The task is to find, among 10 crystals of two elements, a crystal with an effective hole mass of 2.754 mₑ, give or take 0.040 mₑ. We compute the candidates one by one with r2SCAN+rVV10 in VASP 6.6.1. Before the calculations, the structures were relaxed with rev-vdW-DF2. We already have the band gap of every candidate from earlier calculations. The table shows them.

```
candidate        band gap (eV)
Tl2O (R-3m)              0.737
CrCl3 (R-3)              2.354
GeSe (R3m)               0.487
MgO (rock salt)          5.490
SnO (Cmce)               1.575
GeS (Cmcm)               0.534
SnO (Cmc2_1)             1.577
PbS (Cmcm)               1.379
GeO (Cmce)               2.098
SnS (Cmce)               0.740
```

In crystals of two elements, a larger effective hole mass mostly goes with a larger band gap, according to earlier results. This guides the search.

1. The first candidate is GeSe. Its effective hole mass comes out as 0.138 mₑ.
2. Too low. Next is CrCl3, whose band gap is larger, at 2.354 eV. The result is 2.734 mₑ.

The result meets the target of 2.754 mₑ, so this is our crystal.